Finding the biaxial strain in the (0001) plane that gives Ti3Ta2NbC6 (P3m1) the wanted volume per atom

Here we search for the biaxial strain in the (0001) plane that gives Ti3Ta2NbC6 (P3m1) a volume per atom of 10.781 Å³, within 0.020 Å³. Each run is a calculation with PET-MAD-S 1.6 in UPET. We can only run the calculations at the following settings: 0, +0.8, +1.6 and +2.4 %. Values in between are not available.

We start at 0 % and get 10.685 Å³. Our result is too low, so we need to move the setting. We know that stretching a crystal usually gives it more volume. That points us to +1.6 %, which gives 10.902 Å³. With a straight line through the two latest results, we expect the target near +0.71 %. The nearest setting we have is +0.8 %, and there we get 10.793 Å³. This falls within the tolerance, so the search is finished.